Adjusting strain along [0001] under uniaxial stress to reach a target volume per atom in Al3AsPN (P3m1)

At which strain along [0001] under uniaxial stress does the volume per atom of Al3AsPN (P3m1) reach 17.67 Å³, within 0.01 Å³? We answer this with calculations using MACE-MPA-0 in MACE. The available settings are -1.5, -0.75, 0, +0.75 and +1.5 %. Values between them cannot be run.

We start at +1.5 %. The result is 17.83 Å³. The next run uses +0.75 % and gives 17.79 Å³. This choice follows from two facts: the value so far is too high, and stretching a crystal usually gives it more volume. A straight line through the last two runs reaches the target at about −1.50 %. The nearest available setting is −1.5 %, and it gives 17.67 Å³. No further runs are needed, because this value is within the tolerance. In total, the search took three runs.